This page records a search among 14 crystals that contain oxygen for an entropy at 298 K of 14.7 J/(K·mol of atoms) (tolerance 0.5 J/(K·mol of atoms)). Calculations were done one by one with PET-OMAD-S in UPET 0.3.1. I collected the volume per atom of the candidates from earlier calculations in this table:

```
candidate	structure	volume per atom (Å³)
Ba2TiNbO6	Fm-3m	13.09
LaScO3	P-6m2	18.63
InAuO2	P6_3/mmc	14.64
SnSiO4	I4_1/a	9.76
SnO2	rutile	12.18
ZnCO3	R-3c	9.33
GeO2	Pa-3	8.71
ZrO2	P4_2/nmc	11.08
HfSiO4	I4_1/amd	10.72
SiGeO4	I-4	15.47
BiVO4	I4_1/a	12.57
Zn4S3O	P-43m	17.12
SnO2	Pa-3	11.12
MgCdO2	P4/mmm	11.55
```

Earlier results for crystals that contain oxygen show that those with a larger volume per atom mostly have a higher entropy at 298 K. I used this to guide the choice.

I began with BiVO4 and got 23.1 J/(K·mol of atoms). Since the result is above the target, I picked GeO2, with a smaller volume per atom of 8.71 Å³. Its result is 14.2 J/(K·mol of atoms). This is the crystal I was looking for, so the search ends here.